## Search among crystals that contain thorium for a specified value of the density of states near the Fermi level

Among 10 crystals that contain thorium, the one with a density of states near the Fermi level of 0.39 states/eV per atom, within 0.02 states/eV per atom, is sought. The density of states near the Fermi level is calculated for one candidate at a time with r2SCAN in the unnamed plane-wave code.

The following table lists the mean nearest-neighbour distance of the candidates as determined in earlier calculations.

```
candidate,structure,mean nearest-neighbour distance (Å)
ThCu2Si2,I4/mmm,2.5461
ThPtPb,P-62m,2.9489
ThNi2H2,P6/mmm,1.8981
ThMg2,cubic Laves,3.1973
ThCoPb,P-62m,2.8811
ThCd2,P6/mmm,3.0831
ThPt,Cmcm,3.0059
ThC,rock salt,2.6815
ThInTe,P4/nmm,3.1659
ThCdIr,P-62m,2.8906
```

Candidates were chosen with reference to earlier results for crystals that contain thorium, which show that a larger mean nearest-neighbour distance mostly goes with a higher density of states near the Fermi level.

The search is started with ThMg2, which gives 0.84 states/eV per atom.

A crystal with a smaller mean nearest-neighbour distance is required because the result lies above the target. ThCu2Si2, with a mean nearest-neighbour distance of 2.5461 Å, is calculated next and gives 0.27 states/eV per atom.

A linear estimate from the two most recent results points to a mean nearest-neighbour distance of about 2.6832 Å. The nearest remaining candidate is ThC, with 2.6815 Å, for which 0.39 states/eV per atom is obtained.

This is within the tolerance of the target, 0.39 states/eV per atom, and this crystal is therefore identified as the one sought. The search ended after three runs.